To establish the strain along [001] under uniaxial stress that gives TiO2 (P4_2/mnm) a minimum direct gap of 1.856 eV (tolerance 0.005 eV), a series of revPBE calculations was performed with Elk. All calculations were carried out on structures relaxed beforehand with PBE. Runs are available at -1.2, 0, +1.2 and +2.4 % and at no other settings.

The first calculation, at −1.2 %, gave 1.891 eV. An extreme setting was used for the first run, and its value exceeded the target. The remaining candidates therefore all lay to one side of it. Moving to +1.2 % gave 1.827 eV. From a linear estimate through the last two runs, the target should be reached at roughly +0.1 %. At 0 %, the closest accessible setting, the value was 1.858 eV. With this value inside the tolerance, the search was concluded.